## Searching sheets that contain tungsten for a target energy above the bulk

The search covers 12 sheets that contain tungsten. The goal is an energy above the bulk of 0.524 J/m² within 0.004 J/m², calculated for each candidate in turn with PET-OMat-S+D3(BJ) in UPET 0.3.1.

We start from known values. The next table gives the mean nearest-neighbour distance of each candidate from earlier work.

| candidate | form | mean nearest-neighbour distance (Å) |
|---|---|---|
| W2MoS6 | 3 layers | 2.404 |
| WMoTeS3 | 2 layers | 2.452 |
| WMoSe2S2 | 3 layers | 2.442 |
| WMoS4 | 2 layers | 2.402 |
| WMo2Se6 | 2 layers | 2.530 |
| WS3 | single layer | 2.230 |
| WMoTeSe3 | single layer | 2.564 |
| WS2 | 5 layers | 2.408 |
| WMoTe3S | 3 layers | 2.564 |
| W2Mo2Te3S5 | 2 layers | 2.477 |
| WMoTe4 | 3 layers | 2.719 |
| WMoSe4 | 2 layers | 2.531 |

The choice follows a trend from earlier results for sheets that contain tungsten. Where the mean nearest-neighbour distance is larger, the energy above the bulk is mostly higher as well. You start with WMoTeS3, which gives 0.555 J/m². The result lies above the target. You move to a smaller mean nearest-neighbour distance and pick WMoS4 (2.402 Å), which yields 0.524 J/m². The value is close enough to 0.524 J/m², so this crystal is the answer.